**Screening crystals of space group I-4 by band gap**

The aim is to find, among 9 crystals of space group I-4, one with a band gap of 3.910 eV ± 0.100 eV. Candidates are calculated one by one with PBE in VASP. For each candidate, the formation energy from earlier calculations is shown in the table.

```
candidate  formation energy (eV/atom)
ScPS4                         -0.7849
YNbSi2O8                      -2.8445
Hf2ZnGeP4                     -0.3212
SnO2                          -1.3000
LiYZrHfO6                     -3.1641
Ga2CdTe4                      -0.3790
In5AsP4                       -0.2339
VZn2InAs4                     -0.0715
Cu4SiGeO8                     -1.1314
```

Earlier data on crystals of space group I-4 show a trend. A higher formation energy mostly comes with a smaller band gap.

A first calculation on In5AsP4 gives 0.237 eV. This is too low. A crystal with a lower formation energy is next: LiYZrHfO6, with -3.1641 eV/atom. It gives 3.941 eV. This crystal matches the target. No further candidates are needed.